This search looks among 14 films that contain strontium for a surface energy of 0.92 J/m² within 0.02 J/m². Each candidate is calculated in turn with PBEsol in VASP.

From earlier calculations, mean nearest-neighbour distance is already known for each candidate:

```
candidate	crystal structure	film	mean nearest-neighbour distance (Å)
Sr2AgPtAs2(11-20)	P-6m2	8.7 Å	2.655
SrCaO2(11-20)	P-6m2	6.8 Å	2.272
Sr2AuC(001)	Cmcm	12.5 Å	2.669
SrNi2Ge2(101)	I4/mmm	11.5 Å	2.445
SrCaTi2O6(100)	I-42m	10.8 Å	1.977
Sr4Se3S(10-10)	R-3m	5.0 Å	2.895
Sr2ZrTiO6(100)	I4/m	11.2 Å	2.045
SrMg2(10-10)	P6_3/mmc	16.7 Å	3.315
Sr2Si(110)	Pnma	8.6 Å	3.077
Sr2CN2Cl2(010)	C2/m	10.6 Å	2.080
SrZrPI(11-20)	R3m	8.1 Å	2.710
SrCd(110)	CsCl type	11.2 Å	3.324
Sr2TiSnO6(100)	I4/m	11.2 Å	2.046
BaSrTiSnO6(100)	I-4	5.7 Å	2.018
```

Guiding the choice is a rule from earlier results for films that contain strontium: as mean nearest-neighbour distance rises, surface energy mostly falls.

The first candidate is Sr2CN2Cl2(010), with a surface energy of 0.45 J/m². Too low. Next is SrCaTi2O6(100), whose mean nearest-neighbour distance of 1.977 Å is smaller, with a result of 1.01 J/m². From the last two results, a straight line points to a mean nearest-neighbour distance of about 1.994 Å. Closest to that is BaSrTiSnO6(100), with 2.018 Å, which gives 0.93 J/m². With this result the crystal that was looked for has been found.